Task: find the pressure at which MoSi2 (I4/mmm) has a lattice parameter a of 3.1240 Å (tolerance 0.0030 Å). Calculations are run with LDA in CP2K. Runs are possible only at the following settings: 0, 3, 6 and 12 GPa.

At 0 GPa, 3.1771 Å is obtained.

Because pressure usually shortens the lattice parameters, and the value obtained so far is too high, the search was moved to 3 GPa. This run gave 3.1624 Å.

A straight line through the last two runs reaches the target at about 10.8 GPa. The nearest available setting, 12 GPa, gives 3.1229 Å.

This falls within the tolerance, so no further settings were tried.